### A target maximum zone-centre phonon frequency without LO shift among crystals of space group P-3m1

Which of 12 crystals of space group P-3m1 has a maximum zone-centre phonon frequency without LO shift of 143.0 cm⁻¹, within 20.0 cm⁻¹? The maximum zone-centre phonon frequency without LO shift is calculated for one candidate at a time with PET-OMAD-S in UPET.

The table below lists the bulk modulus for each candidate. These values come from earlier calculations.

```
candidate   bulk modulus (GPa)
BaMg2Sb2                    37
Al3Ni2                     132
Ti3Mo3P4C2                 207
Hf2TaC2N                   263
NbAl2Ru3                   218
LaSc2N3                    158
HfMo2N3                    318
Pd3Si2                     156
Cd5PbSe6                    62
PdPtTe2                    115
Sr2CaBi2                    29
YSc5N6                     195
```

Earlier results for crystals of space group P-3m1 show that those with a higher bulk modulus mostly have a higher maximum zone-centre phonon frequency without LO shift. This rule guides the choice of the next candidate.

The first candidate is HfMo2N3. Its maximum zone-centre phonon frequency without LO shift comes out as 605.1 cm⁻¹. Too high. Following the rule of thumb, we pick PdPtTe2, with a lower bulk modulus of 115 GPa. The result is 175.8 cm⁻¹. The result is above the target. The next choice is a crystal with a lower bulk modulus: Cd5PbSe6, at 62 GPa. It gives 156.9 cm⁻¹. This crystal meets the target of 143.0 cm⁻¹ within the tolerance. The search ends here, after three runs.